Target minimum direct gap of CdF2 (fluorite): scan in thickness of a film with (111) faces

For CdF2 (fluorite), the thickness of a film with (111) faces is varied until the minimum direct gap is within 0.008 eV of 3.397 eV. All runs use PBEsol in FLEUR. Before the property calculations, each structure was relaxed with r2SCAN. No runs are provided outside the set 6.2, 9.3, 12.5 and 15.6 Å.

The search starts at 15.6 Å, which gives 3.316 eV.

After the first run, at a boundary setting, the value fell short of the target. The search continues on the one remaining side with 9.3 Å, which yields 3.394 eV.

This value meets the target within the tolerance, and the search is finished after two runs.